The target is a maximum zone-centre phonon frequency without LO shift of 191.7 cm⁻¹, within 10.0 cm⁻¹. There are 12 crystals that contain germanium to choose from. Candidates are calculated one by one, using rVV10 in the unnamed plane-wave code. The mean atomic mass is already available for all candidates. The table gives it.

| candidate | structure | mean atomic mass (u) |
|---|---|---|
| Ga3GeBiTe7 | P3m1 | 115 |
| Ge2Bi2Te5 | P-3m1 | 133 |
| Sc2GeSb2Te7 | P3m1 | 108 |
| CdGeSe3 | R3m | 84 |
| Cr2SiGeS6 | R3 | 40 |
| Ge2As2Te5 | P-3m1 | 104 |
| Ge2TeSe2S | P3m1 | 77 |
| GeBi2Se4 | R3m | 115 |
| GaGe2SbTe5 | P3m1 | 108 |
| GeBi3SbTe7 | P3m1 | 143 |
| HfZnGe2O5 | P3m1 | 52 |
| InGeSb3S7 | P3m1 | 65 |

Earlier results cover crystals that contain germanium. In them, the maximum zone-centre phonon frequency without LO shift is mostly lower where the mean atomic mass is higher. This helps decide which candidate to try.

The first candidate is GaGe2SbTe5. Its maximum zone-centre phonon frequency without LO shift comes out at 159.9 cm⁻¹. The result is below the target. A crystal with a lower mean atomic mass is needed. Ge2As2Te5 has a mean atomic mass of 104 u, and it gives 176.0 cm⁻¹. That is too low. So the next crystal should have a lower mean atomic mass. The choice is CdGeSe3, with a mean atomic mass of 84 u. It gives 197.7 cm⁻¹. This crystal meets the target of 191.7 cm⁻¹. The search is complete.